# Tuning the density of states near the Fermi level of Hf (hcp) by share of Hf replaced by Ti

The question is at which share of Hf replaced by Ti the density of states near the Fermi level of Hf (hcp) reaches 1.19 states/eV per atom, within 0.02 states/eV per atom. Calculations with PBE in Quantum ESPRESSO answer it. Runs are available only at the following settings: 0, 25, 50, 75 and 100 %.

The first run, at 0 %, gives 0.91 states/eV per atom. The opening run used the extreme setting at one end. Its value lay below the target. The remaining candidates all lie on one side of it. Of these, 50 % comes next. It yields 1.20 states/eV per atom. The result matches the target of 1.19 states/eV per atom within the tolerance. The search stops after two runs. By interpolation, the value of 1.19 states/eV per atom lies at about 48.3 %.